The task is to find the thickness of a hydrogen-capped film with (100) faces at which SiGe (Pmma) has an ionisation energy of 4.77 eV, within 0.03 eV. The runs use PBE in CP2K 2026.2. Runs can be done only at 4, 5.9, 7.9 and 9.9 Å.

Starting at 5.9 Å, the result is 4.47 eV. Too low so far. A second run at 7.9 Å, needed to see the direction, gives 4.33 eV. The last step went the wrong way, so the next run is at 4 Å, on the other side. It gives 4.78 eV. That result is close enough to the target of 4.77 eV, and the search stops after three runs.